**Tuning the electron affinity of Rb2Se (antifluorite) through the thickness of a film with (110) faces**

The aim is to find the thickness of a film with (110) faces at which the electron affinity of Rb2Se (antifluorite) equals 1.503 eV to within 0.008 eV. I use r2SCAN calculations carried out with VASP. I could only run calculations at 5.7, 11.5, 17.2 and 23 Å, so the answer is restricted to these settings.

At 5.7 Å, the first calculation yields 1.193 eV.

I began at an extreme of the setting range and obtained a value below the target. That left settings on one side only, and I continued with 11.5 Å, which yielded 1.426 eV.

Moving on in the same direction to 23 Å, since the last step fell short, I find 1.509 eV.

The run at 23 Å gives 1.509 eV and thus meets the target. In total, I needed three runs.

The following table collects these runs in the order I made them.

```
thickness (Å)	electron affinity (eV)
5.7	1.193
11.5	1.426
23	1.509
```